**Tuning the biaxial strain in the (001) plane to reach a chosen density of states near the Fermi level for TiWO4 (I-4m2)**

Using PBE in the unnamed code, we searched for the biaxial strain in the (001) plane at which the density of states near the Fermi level of TiWO4 (I-4m2) equalled 0.278 states/eV per atom within 0.007 states/eV per atom. Runs could be carried out only at -2, -1, 0, +1 and +2 %, so the search was restricted to these settings.

We began at 0 % and obtained 0.338 states/eV per atom.

As the first value was too high and its trend unknown, a second run was made at −2 %, which gave 0.282 states/eV per atom.

The result was close enough to 0.278 states/eV per atom, within the tolerance, and the search stopped here.